The aim is to find the strain along [11-20] under uniaxial stress at which the uniaxial stress of WMoSe3S (P3m1) reaches −1.8 GPa, within 0.3 GPa. Calculations with GFN1-xTB in tblite answer this. The set of possible settings was limited to -1.6, -0.8, +0.8 and +1.6 %.

Run one is at +1.6 %, with a result of 2.3 GPa. The value obtained so far is too high. Since more stretching needs more tensile stress, the search moves to −0.8 %. This run gives −1.3 GPa. The last change helped but was not enough. The next setting is −1.6 %, which gives −2.6 GPa. No setting meets the target of −1.8 GPa. The neighbouring settings −1.6 % and −0.8 % give results on either side of it, but neither lies within the tolerance. The closer of the two is −0.8 %, with −1.3 GPa. A straight line between the two results reaches the target at about −1.11 %.